So, for ZnO (wurtzite): which biaxial strain in the (0001) plane brings its mean nearest-neighbour distance to 1.9843 Å, to within 0.0010 Å? We'll work it out with PBE, using GPAW. The runs are limited to -2.4, -1.6, -0.8 and 0 %, with nothing in between.

The first run, at 0 %, gives 1.9993 Å. The value so far is too high, and we know that stretching a crystal usually moves its atoms apart. That points us to -0.8 %, which gives 1.9931 Å. A linear estimate based on the last two runs says about -1.94 %. The nearest setting we have is -1.6 %, giving 1.9875 Å. The linear estimate from the last two runs puts the target at about -2.06 %. At -2.4 %, the nearest option, we get 1.9823 Å. No available setting hits the target. The results for -2.4 % and -1.6 %, which are next to each other, lie on either side of 1.9843 Å, but both fall outside the tolerance. The closest is -2.4 %, with 1.9823 Å. Linear interpolation between them gives about -2.09 %.

For reference, this is the full list of runs, kept in the order we ran them.

```
strain (%),mean nearest-neighbour distance (Å)
0,1.9993
-0.8,1.9931
-1.6,1.9875
-2.4,1.9823
```